This entry searches 17 crystals that contain tin for one with a volume per atom of 11.964 Å³, allowing 0.600 Å³. I calculate candidates in turn with LDA, using SIESTA 5.4.2. For all candidates the mean atomic mass is known in advance:

| candidate | structure | mean atomic mass (u) |
|---|---|---|
| NbSnSe2S2 | P2/m | 72.3 |
| Mg4SiSnO8 | P3m1 | 26.6 |
| SnSe | Pnma | 98.8 |
| Cd4SnTe2S3 | I4mm | 92.0 |
| IrSn2 | fluorite | 143.2 |
| InCuSn2 | P-6m2 | 103.9 |
| InCuSn | Cm | 99.0 |
| TiSnPb2O6 | I4mm | 67.7 |
| Na2MgSnSe3S | Cm | 57.2 |
| ZrSiSnC | P3m1 | 62.5 |
| Si3Ge2SnN8 | Pm | 32.9 |
| ZrSnO4 | P-3m1 | 45.7 |
| SiSnN2 | P-6m2 | 43.7 |
| Sn3SeS2 | P-3m1 | 83.2 |
| K2SnO3 | Pnma | 40.8 |
| TiSnBr6 | Fm-3m | 80.8 |
| MnNi2Sn | Heusler | 72.8 |

The choice is guided by earlier results for crystals that contain tin. In these, crystals with a higher mean atomic mass mostly also have a larger volume per atom. I start with IrSn2, which gives 20.939 Å³. Above target. The next choice is InCuSn2, with a lower mean atomic mass of 103.9 u, giving 22.625 Å³. Against the tendency, InCuSn2 moved the value away from the target. Mean atomic mass is clearly not all that counts. I continue. Since the value is too high, a lower mean atomic mass is needed. ZrSiSnC has 62.5 u and gives 17.421 Å³. The result is above the target. I turn to a crystal with a lower mean atomic mass, K2SnO3 (40.8 u), which gives 16.515 Å³. Since the value is too high, a lower mean atomic mass is needed. Mg4SiSnO8 has 26.6 u and gives 11.041 Å³. A straight line through the last two results puts the target at a mean atomic mass of about 29.0 u. Of those left, Si3Ge2SnN8 comes nearest (32.9 u). It gives 11.754 Å³. With this, the crystal that meets the target of 11.964 Å³ is found, and the search ends.